We want the lattice parameter c of ScAlN2 (R3m) to come to 15.6921 Å, give or take 0.0200 Å, by changing the pressure. Each run is a calculation with LDA in CP2K. Only the following settings are available for runs: 0, 4, 8 and 16 GPa.

We begin at 4 GPa and obtain 15.9511 Å. The value so far is too high. Since pressure usually shortens the lattice parameters, the next setting should be 16 GPa. The run at 16 GPa gives 15.7022 Å. The value falls within the tolerance, so no further runs are needed. In all, the search took two runs.